# Adjustment of pressure to obtain a prescribed minimum direct gap for Si3N4 (Fd-3m)

The pressure at which the minimum direct gap of Si3N4 (Fd-3m) equals 4.825 eV within 0.004 eV is sought. Calculations are carried out with mBJ in VASP 6.6.1. The geometries are those obtained from an earlier relaxation with PBEsol. The available settings are limited to 0, 1.5, 3, 4.5 and 6 GPa, and no runs are possible at other values.

The search is started at 0 GPa, where 4.801 eV is found. With the first run made at a limit of the range and its value too low, settings on only one side are left for consideration. 3 GPa is selected next. The result is 4.843 eV.

A straight line through the last two runs reaches the target at about 1.7 GPa. The nearest available setting, 1.5 GPa, is used next and gives 4.822 eV. The search therefore ends, the target of 4.825 eV having been reached within the tolerance after three runs.